### Picking one of the films with (10-10) faces by its electron affinity

The search runs over 9 films with (10-10) faces. The target electron affinity is 1.5 eV, within 0.1 eV. One candidate at a time gets an r2SCAN+rVV10 calculation in VASP 6.6.1. Before these calculations, the crystal structures had been relaxed. The method for that was PBEsol.

From earlier calculations, we already know the band gap of each candidate. Here they are.

<table>
<tr><th>candidate</th><th>crystal structure</th><th>film</th><th>band gap (eV)</th></tr>
<tr><td>Ge(10-10)</td><td>P6_3/mmc</td><td>6.9 Å, H-capped</td><td>1.151</td></tr>
<tr><td>SnC(10-10)</td><td>wurtzite</td><td>15.4 Å, H-capped</td><td>1.751</td></tr>
<tr><td>MgO(10-10)</td><td>wurtzite</td><td>14.3 Å</td><td>3.444</td></tr>
<tr><td>LiBr(10-10)</td><td>wurtzite</td><td>3.6 Å</td><td>6.086</td></tr>
<tr><td>SiC(10-10)</td><td>NiAs type</td><td>5.0 Å</td><td>0.252</td></tr>
<tr><td>ScGaO3(10-10)</td><td>P6_3/mmc</td><td>11.4 Å</td><td>1.761</td></tr>
<tr><td>InN(10-10)</td><td>wurtzite</td><td>9.2 Å</td><td>0.461</td></tr>
<tr><td>AlN(10-10)</td><td>wurtzite</td><td>10.8 Å</td><td>3.122</td></tr>
<tr><td>GaN(10-10)</td><td>wurtzite</td><td>8.3 Å</td><td>1.930</td></tr>
</table>

Here is a rule of thumb for films with (10-10) faces. When the band gap is larger, the electron affinity is mostly smaller. Earlier results support this, and we use it to choose.

The first candidate is Ge(10-10). Its electron affinity comes out at 3.5 eV. Above target. We go to MgO(10-10), with its larger band gap of 3.444 eV, and get 2.3 eV. That is too high. So we want a crystal whose band gap is larger. We take LiBr(10-10), with a band gap of 6.086 eV. It gives 1.5 eV. That result falls inside the tolerance. The search ends here with this crystal, after three runs.